The question is at which strain along [100] under uniaxial stress the maximum zone-centre phonon frequency without LO shift of ZrTiCN (P4/mmm) reaches 607 cm⁻¹, within 2 cm⁻¹. Calculations with PBEsol in Quantum ESPRESSO answer it. Only the settings -1.5, 0, +1.5 and +3 % are available for runs.

Run one is at 0 %. It gives 614 cm⁻¹. This is too high. One run does not show which way to go. A second run at −1.5 % gives 632 cm⁻¹.

The last change made matters worse. The setting +1.5 % lies on the other side. It yields 606 cm⁻¹. This lies within the tolerance, and the search ends. The exact target of 607 cm⁻¹ corresponds to roughly +1.31 %. This follows from interpolation between the runs.